Pressure as a means of setting the lattice parameter a of MnCrSe2 (P-3m1)

The aim is to find, by calculation with PBE in VASP, the pressure for which the lattice parameter a of MnCrSe2 (P-3m1) equals 3.712 Å within 0.008 Å. Calculations are available at 0, 2.5, 5 and 10 GPa and at no other settings.

The first run, at 0 GPa, gives 3.801 Å. It is known that pressure usually shortens the lattice parameters. Given a value that is too high, the search turns to 5 GPa, where the result is 3.715 Å. Here the result agrees with the target of 3.712 Å to within the tolerance, and the search closes after two runs.